# Setting the density of Cu (hcp) by varying the biaxial strain in the (10-10) plane

Which biaxial strain in the (10-10) plane gives Cu (hcp) a density of 9.07 g/cm³, within 0.01 g/cm³? We address this with PBEsol calculations in GPAW. Calculations are available only at 0, +0.75, +1.5 and +2.25 %.

We start at 0 %. This gives 9.20 g/cm³. The current result is too high. It is known that stretching a crystal usually lowers its density. This points to +0.75 %, which yields 9.13 g/cm³. A linear estimate from the last two runs points to about +1.39 %. We run the closest available setting, +1.5 %. This yields 9.07 g/cm³. This agrees with the target within the tolerance, and the search ends.